**Which biaxial strain in the (001) plane brings the mean nearest-neighbour distance of ThGeO4 (I4_1/a) to its target value**

The question for this part of the work was at what biaxial strain in the (001) plane the mean nearest-neighbour distance of ThGeO4 (I4_1/a) comes to 1.890 Å, within 0.001 Å. We answered it with PBEsol calculations in the unnamed plane-wave code. The set of settings we were able to run comprises -1.5, -0.75, 0, +0.75 and +1.5 % and nothing else.

The search opened with a run at -1.5 %, which gave 1.866 Å. Since stretching a crystal usually moves its atoms apart, and the value found so far was too low, the search shifted to -0.75 %, where the result was 1.872 Å. From a linear estimate based on the last two runs we expected the target at about +1.50 %, so we ran at +1.5 %, the closest setting available, and obtained 1.890 Å. This lies within the tolerance, so the search ended here after three runs.